### Tuning the volume per atom of MgSiO3 (Cmcm) by biaxial strain in the (001) plane

Goal: find the biaxial strain in the (001) plane that brings the volume per atom of MgSiO3 (Cmcm) to 8.04 Å³ within 0.02 Å³, using PBEsol calculations in VASP. The settings open to me are -3, -2, -1 and 0 %. Nothing in between can be run.

The first run, at 0 %, gives 8.18 Å³.

It is known that stretching a crystal usually gives it more volume. The value I have is too high, so I stepped to −1 % on the appropriate side and obtained 8.04 Å³. That is within tolerance, so I stopped there.